Search over pressure for a given Young's modulus of MgS (rock salt)

Task: set the pressure so that the Young's modulus of MgS (rock salt) is 197.74 GPa, within 3.00 GPa. Method: PBEsol. Program: VASP 6.6.1. The choice of setting is limited to 0, 5, 10 and 15 GPa.

Run 1 is at 0 GPa. It gives 134.29 GPa. The value from the first run is too low. That run used an extreme setting, so only one direction is left. We take 10 GPa next. The result is 179.10 GPa. A straight line through the last two runs reaches the target at about 14.2 GPa. The nearest available setting is 15 GPa. It gives 198.22 GPa. This lies within the tolerance. The search is complete after three runs.